### Finding the biaxial strain in the (001) plane that gives ZrNbCN (P4/mmm) a chosen volume per atom

We want the biaxial strain in the (001) plane that brings the volume per atom of ZrNbCN (P4/mmm) to 11.891 Å³, to within 0.030 Å³. Calculations with PBEsol in VASP 6.6.1 are used to find it. Calculations are available only at the following settings: 0, +1.2, +2.4 and +3.6 %.

We start at +3.6 % and obtain 12.125 Å³.

The current value is too high. Since stretching a crystal usually gives it more volume, the next setting has to lie on the side that corrects this, which is +1.2 %. It gives 11.661 Å³.

From a straight line through the last two points, the target should lie near +2.4 %. The nearest setting we can use is +2.4 %, and it gives 11.894 Å³.

The result is within the tolerance, which ends the search.